Here is the question. Which of these 9 crystals that contain selenium has a minimum direct gap of 0.395 eV, within 0.040 eV? We calculate the minimum direct gap one candidate at a time, with WC in Quantum ESPRESSO. All structures had already been relaxed with PBE. The values here were calculated on those structures.

One thing is known in advance: the mean atomic mass. This table gives it for each candidate.

| candidate | mean atomic mass (u) |
|---|---|
| Na4SeS (Amm2) | 33.83 |
| MgCd2Te2Se (P3m1) | 97.22 |
| Pb3SeS2 (I4/mmm) | 127.45 |
| Zn5SeS4 (R3m) | 53.41 |
| Bi2Sb2Te3Se3 (Cm) | 128.12 |
| MgZn3Se2S2 (P3m1) | 55.31 |
| Cd5TeSe4 (I-4m2) | 100.55 |
| Cd7SeS6 (R3m) | 75.59 |
| Mg5SeS4 (R3m) | 32.87 |

For crystals that contain selenium, a higher mean atomic mass mostly goes with a smaller minimum direct gap. That is what earlier results show. So it guides which candidate we pick.

Take Pb3SeS2 first. It gives 0.327 eV.

Below target. We go to Cd5TeSe4, with its lower mean atomic mass of 100.55 u, and get 0.208 eV.

That is a step back. Cd5TeSe4 moved away from the target, against the trend. So the mean atomic mass alone does not decide it. We fell short. So we pick MgCd2Te2Se, which has a lower mean atomic mass of 97.22 u. The result is 0.386 eV.

That result falls inside the tolerance. The search ends here with this crystal, after three runs.